Tuning the mean nearest-neighbour distance of Al (hcp) by thickness of a film with (11-20) faces

At which thickness of a film with (11-20) faces does the mean nearest-neighbour distance of Al (hcp) reach 2.799 Å, within 0.003 Å? We answer this with PBE calculations in GPAW. We can only run the calculations at 4.3, 10, 15.8 and 21.5 Å.

The search opens with a run at 4.3 Å, which gives 2.739 Å. The value from the first run, made at the extreme setting, is too low. With only one direction left, we take 15.8 Å next. The result is 2.798 Å. That is within the tolerance, and the search ends after two runs.